The question is at which strain along [1-100] under uniaxial stress the volume per atom of Al4AsP3 (R3m) reaches 21.46 Å³, within 0.02 Å³, and PBE calculations in CP2K 2026.2 are used to find it. The calculations can only be done at -3, -2, -1 and 0 %, not at values in between.

A first calculation at 0 % comes out at 21.56 Å³.

At this point the result is too high. We know that stretching a crystal usually gives it more volume, so the search moves to -1 %, and that run gives 21.45 Å³.

The run at -1 % gives 21.45 Å³, which satisfies the target, and the search ends after two runs.

An interpolation between the calculated points places exactly 21.46 Å³ at about -0.91 %.